The goal is the biaxial strain in the (0001) plane at which SiSn (P3m1) has a volume per atom of 26.60 Å³, to within 0.03 Å³. Each run uses PBEsol in GPAW 26.7.0. Runs are possible only at -1.5, -1, -0.5 and 0 %.

We start at 0 % and get 26.81 Å³. The value so far is too high. Since stretching a crystal usually gives it more volume, the next setting is −0.5 %. It gives 26.60 Å³. That is within the tolerance, so no further run is needed. Total: two runs.